Task: find the pressure at which CdHgSeS (R3m) has a minimum optical phonon frequency of 22.5 cm⁻¹ ± 0.8 cm⁻¹, using PET-MAD-S 1.6 in UPET 0.3.1. You can run the calculation at 0, 1, 2 and 4 GPa, but at no other setting.

Starting point: 0 GPa, giving 25.4 cm⁻¹. Since the first run, at an extreme setting, came out too high, the search can only move in one direction. 1 GPa is next and yields 22.6 cm⁻¹. The result is close enough to 22.5 cm⁻¹, and the search ends here.